The lattice parameter c of CaAg2S2 (P-3m1) as a function of pressure: locating the target

We want the pressure at which the lattice parameter c of CaAg2S2 (P-3m1) comes to 6.67 Å, give or take 0.03 Å, and we are finding it with r2SCAN in VASP. We can carry out the calculations at 0, 5, 10 and 20 GPa, and at no other settings.

First up is the run at 0 GPa, which gives 6.86 Å.
Our current value is too high, and pressure usually shortens the lattice parameters. That tells us which side to search, so the next setting was 5 GPa, giving 6.69 Å.
That is within the tolerance, so the search ends here after two runs.